For SiGeSn2O8 (Cmm2), the biaxial strain in the (010) plane is sought that gives a band gap of 4.111 eV, with a tolerance of 0.040 eV. All runs use HSE06@PBE in GPAW. The crystal structures had been relaxed beforehand with PBEsol. The protocol allows calculations at -3.6, -2.4, -1.2 and 0 % and at no intermediate or further settings.

First setting: 0 %. Result: 3.314 eV. Since the result at the extreme setting was already too low, the search continues on the one remaining side with -2.4 %, which gives 3.851 eV.

Estimate (straight line through the last two runs): about -3.6 %. Next run at -3.6 %, nearest available. Result: 4.113 eV. This meets the target of 4.111 eV within the tolerance, and the search stops here.

Each of the runs described is set out in the table that follows, in the order performed.

```
strain (%)  band gap (eV)
0                   3.314
-2.4                3.851
-3.6                4.113
```